### KRu2BiO6 (Imm2): reaching a target volume per atom by varying the strain along [001] under uniaxial stress

Here I looked for the strain along [001] under uniaxial stress that gives KRu2BiO6 (Imm2) a volume per atom of 12.43 Å³, allowing a deviation of 0.01 Å³. All runs used SevenNet-l3i5 in SevenNet. Keep in mind that we can only run the calculations at -4.5, -3, -1.5 and 0 %, so the answer has to be one of those settings.

The first run, at 0 %, gives 12.54 Å³. The current result is too high, and stretching a crystal usually gives it more volume. Putting those two together, the next setting to try was -3 %. It gave 12.46 Å³. The last two points, joined by a straight line, hit the target at about -4.1 %. The nearest setting to that is -4.5 %, which comes out at 12.43 Å³. This result is within the tolerance, which ends the search.